Target: a band gap of 0.860 eV, within 0.030 eV, among 13 crystals that contain tin. Candidates are run one by one with G0W0@PBEsol in VASP. Structural relaxation used a different method, rev-vdW-DF2. Each candidate's mean atomic mass is known beforehand, as listed below.

| candidate | structure | mean atomic mass (u) |
|---|---|---|
| GeSnSe2 | Pmc2_1 | 87 |
| SnS | Pnma | 75 |
| SnPbSeS | Pm | 109 |
| ZnGeSn2O4 | Cm | 55 |
| Sn2AsF | Pmn2_1 | 83 |
| GeSnSe2 | P2_1/m | 87 |
| Sn4Te2SeS | Pm | 105 |
| GeSnO2 | P4mm | 56 |
| BaSn3O4 | Cm | 70 |
| GeSnSeS | Pm | 76 |
| MgSnS2 | P4mm | 52 |
| Ge3SnS4 | Pm | 58 |
| CdSn3O4 | Cm | 67 |

Earlier results show a pattern for crystals that contain tin. Those with a higher mean atomic mass mostly have a smaller band gap, which guides the next pick.

Calculated first, CdSn3O4 has a band gap of 1.227 eV. Too high. Next comes GeSnSe2 (Pmc2_1), with a higher mean atomic mass of 87 u, giving 0.843 eV. This is the crystal that was sought, and the search ends.